## Screening crystals that contain selenium by Debye temperature

I looked for one of 11 crystals that contain selenium with a Debye temperature of 159 K within 6 K, calculating the candidates one by one with SevenNet-0+D3(BJ) in SevenNet 0.13.0.

The mean atomic mass of each candidate, which was already available, is shown in the table that follows.

```
candidate     structure  mean atomic mass (u)
ZnBe2Cd3Se6          P1                  74.5
ZnAlAsSe            R3m                  61.6
Sr2NiSeO6          I4/m                  40.9
ZnIn2Se4           Ama2                  87.3
Mn2Cd2Te3Se          Cm                  99.6
K3NaSe2O8         P-3m1                  30.4
Hf3TiSe8             P1                 101.3
Cd4TeSeS2          P3m1                  90.0
Zn4TeSeS2          P3m1                  66.5
Mg2Zn3Cd2Se7        R3m                  73.0
MgCdSe2             R3m                  73.7
```

I chose candidates with one trend in mind: in earlier results for crystals that contain selenium, those with a higher mean atomic mass tend to have a lower Debye temperature.

ZnIn2Se4 was calculated first and gave a Debye temperature of 183 K.

Being above the target, this pointed towards a higher mean atomic mass, so I took Cd4TeSeS2 next, with a mean atomic mass of 90.0 u, and got 159 K.

This crystal fits the target, so no further candidates needed checking.